Strain along [0001] under uniaxial stress and the basal-plane lattice thermal conductivity at 300 K of Al2GaP3 (P3m1)

At which strain along [0001] under uniaxial stress does Al2GaP3 (P3m1) reach a basal-plane lattice thermal conductivity at 300 K of 47.0 W/(m K), to within 0.2 W/(m K)? This is settled by PBEsol calculations run in VASP. Runs can be done at 0, +1, +2 and +3 % only.

At 0 %, the first calculation returns 50.7 W/(m K). With the starting run at the edge of the range and its value too high, all remaining candidates lie on one side. Result for +1 %: 49.6 W/(m K). A straight line through the last two runs reaches the target near +3.4 %. The nearest available setting is +3 %, which gives 47.1 W/(m K). Done after three runs: +3 % gives 47.1 W/(m K), close enough to 47.0 W/(m K).